## Adjusting the pressure to obtain a chosen lattice parameter a for Pt3Sn (Cu3Au type)

To find the pressure at which Pt3Sn (Cu3Au type) has a lattice parameter a of 4.0307 Å, within 0.0030 Å, a series of PET-OMat-S calculations was run in UPET. Only the settings 0, 2, 4, 6 and 8 GPa were available for the runs.

At 0 GPa, the first calculation gives a value of 4.0593 Å.

At this point the result is too high. It is known that pressure usually shortens the lattice parameters. This points the search toward 4 GPa, where the value is 4.0325 Å.

At 4 GPa, the calculation gives 4.0325 Å, which meets the target of 4.0307 Å. In total, two runs were needed.